**Finding the thickness of a film with (11-20) faces that gives CdTe (wurtzite) a chosen band gap**

Task: find the thickness of a film with (11-20) faces that gives CdTe (wurtzite) a band gap of 2.36 eV, within 0.04 eV. The answer comes from HSE06@PBE calculations done in GPAW. The crystal structures were relaxed beforehand with PBEsol. Only 4.6, 6.9, 9.2 and 11.5 Å are possible as settings for the runs.

The search starts at 4.6 Å. The result is 2.97 eV.

An end setting was tried first, and the value it gave lies above the target. The remaining candidates are therefore all on one side. 9.2 Å is next and yields 2.37 eV.

This is within the tolerance. The search is complete.